We look for the biaxial strain in the (100) plane that brings the density of SnO2 (rutile) to 6.61 g/cm³ within 0.01 g/cm³, using PBEsol in SIESTA 5.4.2. The set of possible settings consists of -0.75, 0, +0.75 and +1.5 % and nothing in between.

A first run at 0 % returns 6.64 g/cm³.

We know that stretching a crystal usually lowers its density. With the current value too high, this points to +0.75 %, which yields 6.61 g/cm³.

With this run the target 6.61 g/cm³ is met within the tolerance. The search is complete after two runs.